In this exercise, the mean nearest-neighbour distance of 14 crystals of three elements is calculated one at a time with MACE-MPA-0 in MACE until one comes within 0.030 Å of 2.260 Å.

The following table gives the mean atomic mass, which is known in advance for all candidates:

```
candidate  structure  mean atomic mass (u)
Ru2SiGe       Pmn2_1                  75.7
Sc3S2N          Immm                  35.5
Zr3HfO8        P-4m2                  48.3
Al2CuRu         Cmme                  54.6
MgBe3O4        I-42m                  14.4
TiMo2N3        P-6m2                  47.0
HfNb2N3        P-3m1                  67.7
Ni3Ag2Sn2       C2/m                  89.9
MnAl2B6         C2/m                  19.3
Li2GaPd        F-43m                  47.5
ZrTi2N3        P-3m1                  38.2
TiIrO4        P2_1/c                  50.7
BaSnO3        I4/mcm                  60.8
HfV2H4        I4_1/a                  40.6
```

For crystals of three elements, the mean atomic mass and the mean nearest-neighbour distance mostly rise together in earlier results, with a higher mean atomic mass going with a larger mean nearest-neighbour distance. The choice below follows this.

The first candidate is Ru2SiGe, with a mean nearest-neighbour distance of 2.478 Å. The result is too high, so the search moves to a lower mean atomic mass. For BaSnO3, with 60.8 u, the value is 2.262 Å. Here the search ends, since this is the crystal we wanted.